# Indium-doped crystals: identification of a crystal with a specified change in volume per atom

Calculations with r2SCAN in the unnamed code were performed for one candidate at a time, to identify which of 15 indium-doped crystals has a change in volume per atom of 0.72 % within 0.10 %. The table below lists the distance to the site's neighbours of each candidate as known from earlier calculations.

```
candidate,crystal structure,defect,mean distance to neighbours (Å)
HfTe2,Fd-3m,"In-doped, cell of 48 atoms",2.992
BeCdGe2As4,I-4,"In-doped, cell of 40 atoms",2.612
La3SnO3,C2/m,"In-doped, cell of 28 atoms",3.879
Zn2SiSnO6,R3,"In-doped, cell of 40 atoms",2.102
Ag4SnBi,F-43m,"In-doped, cell of 24 atoms",3.308
CaGe2O5,Pbam,"In-doped, cell of 32 atoms",2.106
YCo2Ge2,I4/mmm,"In-doped, cell of 25 atoms",2.516
Al2Ga5Sb7,Imm2,"In-doped, cell of 28 atoms",2.802
HgReO3,cubic perovskite,"In-doped, cell of 40 atoms",2.093
Si7Ge,R3,"In-doped, cell of 32 atoms",2.600
Cu5AgSn2,Pmm2,"In-doped, cell of 32 atoms",2.920
La2MgGeO6,R-3,"In-doped, cell of 40 atoms",2.097
NiSi,P2_13,"In-doped, cell of 32 atoms",2.564
PbO2,Pbcn,"In-doped, cell of 24 atoms",2.162
Co2NiSi6,P-3m1,"In-doped, cell of 36 atoms",2.458
```

Within indium-doped crystals, earlier results link a larger distance to the site's neighbours to a smaller change in volume per atom in most cases. The candidates were chosen on this basis. The first candidate is In-doped Zn2SiSnO6, with a change in volume per atom of 2.98 %. The result is too high. The next candidate, In-doped HfTe2, has a larger distance to the site's neighbours (2.992 Å) and gives 0.69 %. The result matches the target of 0.72 % within the tolerance, so this is the crystal sought.